## Finding a crystal with a specified work function among films that contain arsenic

Among 14 films that contain arsenic, we seek one with a work function of 3.117 eV within 0.070 eV. The calculations use LDA as implemented in GPAW 26.7.0, one candidate at a time.

Known values of the mean nearest-neighbour distance, from earlier calculations, are listed for each candidate in the table.

| candidate | crystal structure | film | mean nearest-neighbour distance (Å) |
|---|---|---|---|
| GaBSbAs(11-20) | R3m | 5.7 Å | 2.18 |
| K2NiAs2(100) | Cmcm | 9.6 Å | 2.65 |
| ZrHfAs4(100) | Pmn2_1 | 3.6 Å | 2.54 |
| NiAs2(100) | Pnnm | 11.7 Å | 2.27 |
| B2SbAs(11-20) | R3m | 5.3 Å | 2.07 |
| Ga2InAs3(010) | Imm2 | 6.1 Å | 2.46 |
| MoSiAs(001) | – | 8 Å, As at the surface | 2.59 |
| NbAs2(110) | C2/m | 9.3 Å | 2.57 |
| ZnGeAs2(110) | I-42d | 5.9 Å | 2.39 |
| Nb2AsP(100) | Imm2 | 10.0 Å | 2.47 |
| Mo3AsP2(10-10) | – | 8 Å, As at the surface | 2.38 |
| BeSnAs2(11-20) | R3m | 5.9 Å | 2.31 |
| NaTiAsCl(11-20) | R3m | 3.5 Å | 2.54 |
| BeGeAs2(11-20) | R3m | 5.7 Å | 2.25 |

Previous results on films that contain arsenic indicate that the work function is mostly smaller where the mean nearest-neighbour distance is larger. The search relies on this trend. The search begins with ZnGeAs2(110). Its work function is 5.197 eV. The value lies above the target, so we move to a larger mean nearest-neighbour distance. K2NiAs2(100) has 2.65 Å and gives 3.159 eV. The target is met by K2NiAs2(100), with 3.159 eV. The search used two runs in total.